Matching a required surface energy within films that contain vanadium

Target: surface energy of 0.66 J/m² (tolerance 0.04 J/m²). Candidates: 11 films that contain vanadium. Method: CHGNet 0.3.0, the chgnet package, one candidate per run. For each candidate, the mean nearest-neighbour distance from earlier calculations is listed below.

\begin{tabular}{lrrr}
\hline
candidate & crystal structure & film & mean nearest-neighbour distance (Å) \\
\hline
GdVO4(110) & I4\_1/amd & 7.7 Å & 1.8374 \\
V2O5(010) & Pmmn & 11.6 Å & 1.7277 \\
V2BC(110) & P4/mmm & 6.3 Å & 2.0301 \\
MgV2O6(010) & C2/m & 6.9 Å & 1.7470 \\
Hf2VRh(110) & P4/mmm & 4.5 Å & 2.7301 \\
VPd3(100) & I4/mmm & 5.7 Å & 2.6687 \\
VPt3(111) & Cu3Au type & 8.9 Å & 2.6329 \\
TiVO4(100) & I-4m2 & 7.5 Å & 1.8589 \\
BiVO4(100) & P4/nbm & 5.6 Å & 1.8351 \\
VP(10-10) & NiAs type & 5.4 Å & 2.3793 \\
V4GaS8(001) & F-43m & 9.6 Å & 2.2725 \\
\hline
\end{tabular}

In earlier results for films that contain vanadium, mean nearest-neighbour distance and surface energy mostly rise together: a larger mean nearest-neighbour distance means a higher surface energy. This informs which candidate is tried.

The search starts with V4GaS8(001), which gives 0.16 J/m². Too low. Next candidate with a larger mean nearest-neighbour distance: Hf2VRh(110) (2.7301 Å), result 1.26 J/m². A straight line through the last two results puts the target at a mean nearest-neighbour distance of about 2.4805 Å. Of the candidates left, VP(10-10) comes nearest, at 2.3793 Å, and it gives 0.65 J/m². The crystal sought has been found, after three runs.